SnPb3Te3S (P4/mmm): adjusting biaxial strain in the (001) plane to reach a given volume per atom

The question is which biaxial strain in the (001) plane gives SnPb3Te3S (P4/mmm) a volume per atom of 32.79 Å³, allowing a deviation of 0.04 Å³. I answer it with SevenNet 0.13.0, at the SevenNet-l3i5 level. Calculations can be done at -0.5, 0, +0.5 and +1 % and at no other settings.

Beginning with +1 %, I get 33.40 Å³. So far the result is too high. It is known that stretching a crystal usually gives it more volume. This points me to 0 %, and that run gives 32.80 Å³. The result falls inside the tolerance, and I stop the search at this point.